### A target minimum direct gap among crystals that contain rubidium

Using mBJ in VASP, we go through 8 crystals that contain rubidium one at a time, looking for a minimum direct gap of 2.491 eV within 0.100 eV. For the structures, we relied on a prior relaxation with PBEsol. Each candidate's mean atomic mass is known in advance, and the table lists it.

| candidate | structure | mean atomic mass (u) |
|---|---|---|
| Rb2SiF6 | Fm-3m | 34.78 |
| RbBiS2 | R-3m | 89.64 |
| Rb2GaInSe4 | I-42m | 83.92 |
| RbInSe2 | R-3m | 89.56 |
| Rb2LiRhF6 | P-3m1 | 39.48 |
| RbH | rock salt | 43.24 |
| RbYS2 | R-3m | 59.62 |
| RbTlAu2O4 | Amm2 | 93.47 |

Among crystals that contain rubidium, a higher mean atomic mass mostly goes with a smaller minimum direct gap, according to earlier results. That helps us pick the next candidate. First up is Rb2GaInSe4, with a minimum direct gap of 3.048 eV. The value is too high. Going to a higher mean atomic mass, the next candidate is RbInSe2 at 89.56 u, giving 2.632 eV. A linear estimate from the last two results points to a mean atomic mass of roughly 91.47 u. The closest remaining candidate is RbBiS2, at 89.64 u, which gives 2.533 eV. This crystal meets the target, and we stop after three runs.